### Which of the crystals of space group P-3m1 has the net spin moment per atom we are after?

Here the goal is a net spin moment per atom of 1.690 μB, to within 0.070 μB, and the candidates are 11 crystals of space group P-3m1. Using r2SCAN in VASP, we calculate them one at a time. For the geometry, an earlier relaxation with PBEsol was used.

Previous calculations provide a starting point: the density of states near the Fermi level of each candidate, shown here.

| candidate | DOS within 0.2 eV of the Fermi level (states/eV per atom) |
|---|---|
| MnFe3Co2 | 0.58 |
| CaMn2P2 | 0.54 |
| Ba2TiMoS6 | 0.37 |
| CaMn2Sb2 | 0.68 |
| LaTiAl2O6 | 0.34 |
| FeCoPd | 0.67 |
| CdCu2SnO4 | 0.33 |
| Ti4Cr2CN | 0.48 |
| NiPt | 1.04 |
| ZrVN2 | 0.33 |
| Co2Cu | 0.53 |

Past results for crystals of space group P-3m1 point the way, since a higher density of states near the Fermi level in these crystals has mostly come with a larger net spin moment per atom.

The search begins with CdCu2SnO4, giving 0.075 μB.

The value lies below the target. A crystal with a higher density of states near the Fermi level should help, so CaMn2Sb2 (0.68 states/eV per atom) is next, giving 1.705 μB.

That settles it: this crystal is the one we were after.